Target: a density of 7.139 g/cm³ for Ge2Bi2Te5 (Cm), to within 0.009 g/cm³, by varying the strain along [010] under uniaxial stress. Calculations were done with PBEsol in VASP 6.6.1. Calculations can only be run at the following settings: -3, -2, -1 and 0 %.

The first run, at 0 %, gives 7.077 g/cm³. So far the result is too low, and stretching a crystal usually lowers its density. That points to -2 %, which gives 7.196 g/cm³. Linearly, the target should lie near -1.0 %. The closest setting available is -1 %, and it gives 7.138 g/cm³. Close enough to 7.139 g/cm³, so the search is complete.